The pressure at which Re (hcp) has a basal-plane thermal expansion coefficient at 300 K of 5.9 ×10⁻⁶/K (tolerance 0.2 ×10⁻⁶/K) is determined from a series of PET-OMAD-S calculations with UPET. Calculations are available only at 0, 2, 4 and 8 GPa.

Run 1: 0 GPa, result 4.4 ×10⁻⁶/K. The value from the first run, taken at the outermost setting, was too low. This left one side of the range open, and 2 GPa was tried next, with the result 5.0 ×10⁻⁶/K. A straight line through the last two runs reaches the target at about 5.0 GPa. The nearest available setting is 4 GPa, which gives 5.9 ×10⁻⁶/K. This satisfies the tolerance for the target value 5.9 ×10⁻⁶/K, and the search ends after three runs.